**Which of the films that contain aluminium has the wanted electron affinity**

Our search covers 10 films that contain aluminium. The target is an electron affinity of 1.816 eV with a tolerance of 0.030 eV. Each step is one calculation with PBEsol in GPAW. Before these calculations, each structure had been relaxed with PBE. For every candidate, the band gap is already known from earlier calculations. Here they are.

| candidate | crystal structure | film | band gap (eV) |
|---|---|---|---|
| AlB2P3(11-20) | P3m1 | 3.4 Å | 1.473 |
| Al3SbAs2(11-20) | P3m1 | 8.3 Å | 0.893 |
| RbAlO2(010) | Pna2_1 | 11.9 Å | 2.614 |
| Al3In2N5(11-20) | – | 8 Å, In at the surface | 0.906 |
| AlGaIn2P4(11-20) | P3m1 | 8.1 Å | 1.763 |
| Al6Sb2AsP3(100) | C2 | 18.4 Å | 0.704 |
| GaAlSb2(11-20) | P3m1 | 4.4 Å | 1.432 |
| Al4GaAs2P3(100) | Imm2 | 7.9 Å | 1.278 |
| Al2GaInP4(010) | Cm | 6.0 Å | 0.509 |
| AlGaAsN(11-20) | P3m1 | 7.1 Å | 0.851 |

A trend from earlier results guides the choice. Among films that contain aluminium, those whose band gap is larger mostly have an electron affinity that is smaller.

The first candidate is Al4GaAs2P3(100), which gives 4.268 eV. That is too high, so next we pick a crystal with a larger band gap: RbAlO2(010), at 2.614 eV. It gives 1.818 eV. That is close enough to 1.816 eV, and the search ends with this crystal.